Calculations with rigid-ion Morse, run in LAMMPS 22 Jul 2025, are used to find the strain along [0001] under uniaxial stress that brings the uniaxial stress of ScAlO3 (R32) to 3.9 GPa, allowing 0.7 GPa either way. The calculations can only be run at a fixed set of settings, however: -2.4, -1.2, +1.2 and +2.4 %.

We begin at −1.2 %, which yields −3.5 GPa.

Because more stretching needs more tensile stress, a value that is too low points towards +2.4 %. Running that setting yields 7.0 GPa.

A linear estimate from the last two runs points to roughly +1.3 %, so the next run is at +1.2 %, the nearest available, giving 3.5 GPa.

That lies within the tolerance, and no further runs are needed.